How to pick, from films with (001) faces that contain platinum, a crystal with a given density of states near the Fermi level

The task is to pick out, from 13 films with (001) faces that contain platinum, one that has a density of states near the Fermi level of 1.112 states/eV per atom within 0.040 states/eV per atom. We calculate the density of states near the Fermi level for a single candidate at a time with PBE, run in CP2K.

The table below lists the mean nearest-neighbour distance of all candidates, taken from calculations done earlier.

\begin{tabular}{lrrr}
\hline
candidate & crystal structure & film & mean nearest-neighbour distance (Å) \\
\hline
PtSn4(001) & Ccce & 6.5 Å & 2.69 \\
PtGe(001) & Pnma & 12.2 Å & 2.52 \\
PtSi(001) & Pnma & 12.0 Å & 2.42 \\
TiAl3Pt(001) & – & 10 Å, Pt at the surface & 2.62 \\
CoPtSiGe(001) & P2\_1 & 11.0 Å & 2.38 \\
PtIr3(001) & Pmmn & 10.9 Å & 2.66 \\
Ni4PtSi5(001) & – & 11 Å, Pt at the surface & 2.37 \\
VPt2(001) & Immm & 12.6 Å & 2.71 \\
Pt2Mo(001) & Immm & 12.5 Å & 2.74 \\
CoNi2PtSi2Ge2(001) & – & 9 Å, Pt at the surface & 2.37 \\
Pt(001) & fcc & 4.0 Å & 2.75 \\
CoNi2PtSi4(001) & P2\_1/m & 7.7 Å & 2.33 \\
CoPtSi2(001) & P2\_1 & 9.4 Å & 2.35 \\
\hline
\end{tabular}

A helpful pattern comes from earlier results for films with (001) faces that contain platinum: when the mean nearest-neighbour distance is larger, the density of states near the Fermi level is mostly higher too. We use this to decide where to look.

To get started, we calculate PtGe(001) and obtain 0.376 states/eV per atom.

This is too low, so we next try a crystal with a larger mean nearest-neighbour distance: Pt(001), whose mean nearest-neighbour distance is 2.75 Å. It gives 1.932 states/eV per atom.

From a linear estimate based on the last two results, the target lies at a mean nearest-neighbour distance of about 2.63 Å. Among those left, TiAl3Pt(001) is nearest (2.62 Å) and gives 0.753 states/eV per atom.

A linear estimate from the last two results gives a mean nearest-neighbour distance of about 2.66 Å. The closest remaining candidate is PtIr3(001), at 2.66 Å. The result is 1.262 states/eV per atom.

At this point the search has come to an end without a match. Judging from the results so far and the rule that guided the search, the crystal we are looking for should have a mean nearest-neighbour distance between 2.62 Å and 2.66 Å. However, none of the candidates we have not yet tried falls in that range, so there is nothing left to test. The closest result we obtained was that of PtIr3(001), at 1.262 states/eV per atom, after four runs in total.